**Tuning Ca3AsBr3 (Pm-3m) to a wanted mean nearest-neighbour distance by varying the share of Ca replaced by Sr**

The question is at which share of Ca replaced by Sr the mean nearest-neighbour distance of Ca3AsBr3 (Pm-3m) reaches 2.984 Å, within 0.008 Å. I answered it with PET-OMat-S calculations in UPET. For this one, runs can be done at 0, 33.3, 66.7 and 100 % and nowhere in between.

I started at 33.3 %, which gives 3.024 Å.
Too high, but a single run doesn't show the trend. A second run at 0 % gives 2.982 Å.
That is within the tolerance, so the search stops here.